This search uses vdW-DF3-opt1 in Quantum ESPRESSO to find out at which biaxial strain in the (10-10) plane the density of ZnTe (wurtzite) comes to 5.779 g/cm³, within 0.020 g/cm³. For this, the options are -2.4, -1.2, 0, +1.2 and +2.4 %, with nothing outside that list.

Run one is at 0 % and comes out at 5.686 g/cm³. The current value is too low. It is known that stretching a crystal usually lowers its density, so -1.2 % is the sensible next setting. It gives 5.769 g/cm³. That is within tolerance of the target, so the search stops here after two runs.